The question is at which biaxial strain in the (001) plane the volume per atom of VTl3Se4 (I-43m) reaches 26.04 Å³, within 0.08 Å³. Calculations with LDA in CP2K answer it. Each run must use one of the settings -4.5, -3, -1.5 and 0 %.

The first run, at 0 %, gives 27.12 Å³. It is known that stretching a crystal usually gives it more volume. The value reached so far is too high. The next run therefore uses -3 %. Its result is 26.09 Å³. This lies within the tolerance, and the search ends.